This memo tracks a search through 15 crystals that contain calcium for a density of states near the Fermi level of 0.39 states/eV per atom, within 0.02 states/eV per atom. Each candidate is run separately with r2SCAN in GPAW.

We already have the volume per atom of every candidate from earlier calculations. The table sums it up.

| candidate | structure | volume per atom (Å³) |
|---|---|---|
| BaCaPd4P4 | I4/mmm | 18.29 |
| CaAlSi | P-6m2 | 22.40 |
| Ca2LiGe | F-43m | 24.03 |
| Ca2LiAl | Heusler | 27.71 |
| Ca2NbO4 | I4/mmm | 13.44 |
| SrCaTa2O6 | Imm2 | 12.72 |
| CaSn2Sb2 | P-3m1 | 31.97 |
| Ca7La | P-6m2 | 42.51 |
| CaAu5 | F-43m | 20.06 |
| Ca2Au2Pb | P4/mbm | 25.07 |
| Ca4AlBi | P4mm | 33.17 |
| CaAg | Cmcm | 26.84 |
| CaGe2 | R-3m | 23.97 |
| KCaNbWO6 | F-43m | 12.39 |
| CaPd2Ge2 | I4/mmm | 18.77 |

Earlier work on crystals that contain calcium gives a useful rule of thumb: larger volume per atom, mostly higher density of states near the Fermi level. That is what steers the next pick.

For the first candidate, Ca4AlBi, the density of states near the Fermi level is 0.67 states/eV per atom. Above target, so on to CaAg, where the volume per atom is smaller (26.84 Å³). It gives 0.57 states/eV per atom. From the last two runs, a linear estimate suggests a volume per atom near 15.45 Å³. Ca2NbO4 is closest among the rest at 13.44 Å³, and it comes out at 0.38 states/eV per atom. The search is done, since this crystal is the match. Total: three runs.